### Finding a target ionisation energy among films with (110) faces

The question is which of 9 films with (110) faces comes within 0.100 eV of an ionisation energy of 6.048 eV. Calculations with PBE0@PBE in GPAW 26.7.0 check one candidate at a time. These calculations use structures relaxed earlier with PBEsol.

The table lists the band gap of every candidate, taken from earlier calculations.

```
candidate,crystal structure,film,band gap (eV)
MgO(110),rock salt,8.9 Å,4.39
C(110),diamond,"6.3 Å, H-capped",3.66
SiGe(110),zinc blende,"7.8 Å, H-capped",2.49
Pb2SeS(110),P2/m,11.0 Å,1.87
InAlN2(110),I-42d,8.3 Å,2.71
GaP(110),zinc blende,9.6 Å,2.23
Pb3TeSe2(110),I4/mmm,6.2 Å,2.06
SnSiO4(110),C222_1,5.1 Å,5.19
BaZnF4(110),Cmc2_1,12.1 Å,7.77
```

Earlier results for films with (110) faces show a trend: the band gaps and ionisation energies mostly rise together. This trend steers the choice of the next candidate.

The search begins with Pb2SeS(110), whose ionisation energy is 5.510 eV. The result falls short of the target. We move to a larger band gap and pick GaP(110) (2.23 eV), which gives 6.099 eV. This crystal meets the target of 6.048 eV. The search ends after two runs.